# Search for the biaxial strain in the (0001) plane at which AlInS3 (R3c) reaches a given density

Goal: a density of 4.160 g/cm³ for AlInS3 (R3c), within 0.008 g/cm³, by varying the biaxial strain in the (0001) plane. All runs use PBEsol in Quantum ESPRESSO 7.5. Each run must use one of the following settings: -1, 0, +1 and +2 %.

The search starts at 0 % with a result of 4.111 g/cm³. The value is too low, and stretching a crystal usually lowers its density. The next setting is therefore -1 %, with a result of 4.163 g/cm³. The tolerance is met, which completes the search after two runs. An exact value of 4.160 g/cm³ would lie at about -0.94 %, by interpolation.